Among 11 crystals that contain sulfur, a crystal with a band gap of 1.3 eV within 0.1 eV is sought. The candidates are calculated one after another with HSE03 in VASP. The calculations were carried out on structures that had already been relaxed with PBEsol.

For all candidates the mean atomic mass is available beforehand, as given below.

```
candidate     structure  mean atomic mass (u)
Zn2HgTeS2          P3m1                  87.2
SiS2              I-42d                  30.7
HfCrAgS4           P2/m                  66.7
Na2Sr2CS            P-6                  44.2
ZnHgS2             P3m1                  82.5
Mg2Cd2Te2SeS       Pmm2                  80.0
KLaS2              R-3m                  60.5
CdHgS2              R3m                  94.3
Al2CuAgS4           I-4                  44.2
AlCuS2            I-42d                  38.7
Eu4Te2SeS        P4/mmm                 121.8
```

The choice of candidates was guided by earlier results for crystals that contain sulfur, according to which those with a higher mean atomic mass mostly show a smaller band gap. A value of 0.0 eV is found for the first candidate, Eu4Te2SeS. This result is too low, so a crystal with a lower mean atomic mass is taken next: Zn2HgTeS2, with a mean atomic mass of 87.2 u. It gives 0.0 eV. The result lies below the target. Accordingly, KLaS2, whose mean atomic mass of 60.5 u is lower, is calculated next and gives 3.3 eV. A linear estimate from the two most recent results suggests a mean atomic mass of roughly 76.7 u. The closest candidate left is Mg2Cd2Te2SeS, at 80.0 u, which yields 1.9 eV. This result is too high, so a crystal with a higher mean atomic mass is taken next: ZnHgS2, with a mean atomic mass of 82.5 u. It gives 1.3 eV. This crystal meets the target within the tolerance and is thus the one being looked for.